### Screening crystals that contain rhenium for a target density

The goal is a density of 14.631 g/cm³, within 0.300 g/cm³. We test 11 crystals that contain rhenium one by one, using PBEsol in VASP 6.6.1. The known mean atomic masses of the candidates are as follows.

<table>
<tr><th>candidate</th><th>structure</th><th>mean atomic mass (u)</th></tr>
<tr><td>YTaZnRe</td><td>F-43m</td><td>130.36</td></tr>
<tr><td>V2Ga2CoRe3</td><td>R3m</td><td>107.36</td></tr>
<tr><td>Re3MoO12</td><td>Pmmm</td><td>52.91</td></tr>
<tr><td>Re3Mo</td><td>P6_3/mmc</td><td>163.65</td></tr>
<tr><td>Ca2ReWO6</td><td>Fm-3m</td><td>54.62</td></tr>
<tr><td>NbReSi2Ge2</td><td>Cm</td><td>80.09</td></tr>
<tr><td>Sr2CoReO6</td><td>I4/m</td><td>51.64</td></tr>
<tr><td>ReW2TeO12</td><td>Pmmm</td><td>54.59</td></tr>
<tr><td>NiReAs</td><td>half-Heusler</td><td>106.61</td></tr>
<tr><td>Ba2LiReO6</td><td>Fm-3m</td><td>56.38</td></tr>
<tr><td>BeReN2</td><td>P6_3/mmc</td><td>55.81</td></tr>
</table>

For crystals that contain rhenium, mean atomic mass and density mostly rise together in earlier results. A higher mean atomic mass therefore suggests a higher density. The first candidate is Re3MoO12. Its density comes out at 6.550 g/cm³. Below the target, the search moves to a higher mean atomic mass and takes YTaZnRe (130.36 u). This gives 12.189 g/cm³. Since this is too low, a crystal with a higher mean atomic mass is taken next: Re3Mo, with a mean atomic mass of 163.65 u, which gives 18.370 g/cm³. We report a negative result. Based on the data and the selection rule, the sought crystal should have a mean atomic mass from 130.36 u to 163.65 u. The remaining candidates all lie outside this interval. YTaZnRe came closest, with 12.189 g/cm³.